Search over biaxial strain in the (11-20) plane for BaTiO3 (R3m). Target volume per atom: 12.719 Å³ within 0.030 Å³. Each run is an r2SCAN calculation in the unnamed code. Calculations can be done for -1.6, -0.8, 0, +0.8 and +1.6 % and for no other settings.

The first run is at 0 %. It gives 13.024 Å³.
Stretching a crystal usually gives it more volume. The value so far is too high. So −0.8 % is tried next. It gives 12.864 Å³.
Drawing a straight line through the two latest runs points to about −1.53 %. So the next run is at −1.6 %, which gives 12.704 Å³.
The value is within the tolerance. The target was 12.719 Å³. Runs made: three runs.